r2SCAN calculations in GPAW are used to find the biaxial strain in the (0001) plane at which MgCN2 (R-3m) has a mean nearest-neighbour distance of 1.467 Å, to within 0.001 Å. Calculations can be done at -1.2, 0, +1.2 and +2.4 % only.

First run at +1.2 %: 1.471 Å. Current value: too high. It is known that stretching a crystal usually moves its atoms apart. This points to 0 % as the next setting, and it gives 1.467 Å. That lies close enough to the target of 1.467 Å, and the search stops here after two runs.